Which of the crystals that contain scandium has the wanted elastic constant C11

Here the target is an elastic constant C11 of 366 GPa, within 8 GPa. There are 10 crystals that contain scandium to choose from. We work through them one at a time with PBEsol in the unnamed plane-wave code. From earlier calculations we have the formation energy of all candidates. The table lists them.

| candidate | formation energy (eV/atom) |
|---|---|
| YScN2 (P4/mmm) | -1.868 |
| ScGaO3 (P6_3cm) | -2.790 |
| ScNiGe (P-62m) | -0.839 |
| Sc2O3 (R-3) | -3.555 |
| Sc3AgN (Pm-3m) | -0.972 |
| LuScO3 (R-3c) | -3.364 |
| Sc2Ge (P6_3/mmc) | -0.678 |
| Y3Sc2InN6 (P3m1) | -1.541 |
| Mg2Sc6O (Fm-3m) | -0.685 |
| ScIrSb (P-62m) | -0.761 |

Earlier results for crystals that contain scandium show a pattern. Those with a higher formation energy mostly have a lower elastic constant C11. This guides our choice.

Y3Sc2InN6 comes first. Its elastic constant C11 is 352 GPa. A lower formation energy should bring the value up. So we try YScN2, at -1.868 eV/atom. The result is 372 GPa. That matches 366 GPa. The search ends after two runs.